## Finding the biaxial strain in the (0001) plane that gives Hf2Ti2AlN3 (P6_3/mmc) its wanted in-plane stress

We ask at which biaxial strain in the (0001) plane the in-plane stress of Hf2Ti2AlN3 (P6_3/mmc) reaches 3.8 GPa, within 0.8 GPa, and answer this with calculations using r2SCAN in VASP 6.6.1. Runs are available at -2, -1, +1 and +2 % and at no other settings.

Starting at +2 %, we find 7.6 GPa.

The search now has a value that is too high. Because more stretching needs more tensile stress, it turns to +1 %, and this run produces 3.9 GPa.

The value now falls within the tolerance, which ends the search after two runs.